The question considered is which of 10 crystals of space group Pmn2_1 reaches a Debye temperature of 326.0 K, with a tolerance of 20.0 K. The Debye temperature is computed candidate by candidate, with MACE-MPA-0+D3(BJ) in MACE.

Values of mean nearest-neighbour distance from earlier calculations are available for all candidates and are shown here.

| candidate | mean nearest-neighbour distance (Å) |
|---|---|
| GaAlSb2 | 2.6498 |
| ZrGeO4 | 1.9562 |
| CdBi2O6 | 2.1457 |
| GaAlN2 | 1.9092 |
| In2SeS | 2.5960 |
| GaAlAs2 | 2.4527 |
| HfSnO4 | 2.0795 |
| HfSiO4 | 1.8605 |
| GaAlP2 | 2.3592 |
| HfGeO4 | 1.9504 |

Among crystals of space group Pmn2_1, a larger mean nearest-neighbour distance has mostly gone with a lower Debye temperature in earlier results, and the search uses this as a guide. The search starts with HfSnO4, which gives 491.2 K. As the result exceeds the target, the next candidate should have a larger mean nearest-neighbour distance. GaAlP2, with 2.3592 Å, yields 437.3 K. The value is above the target. Next comes a crystal with a larger mean nearest-neighbour distance: GaAlSb2, at 2.6498 Å. Its result is 249.8 K. On a straight line through the last two points, the target corresponds to a mean nearest-neighbour distance of approximately 2.5317 Å. The nearest remaining crystal, In2SeS (2.5960 Å), gives 203.0 K. The result for In2SeS moved away from the target, contrary to the rule of thumb. The mean nearest-neighbour distance therefore does not determine the outcome alone. Since the result is below target, GaAlAs2 is chosen for its smaller mean nearest-neighbour distance of 2.4527 Å. It gives 332.9 K. The result is close enough to 326.0 K, so this is the crystal that was looked for. The search took five runs.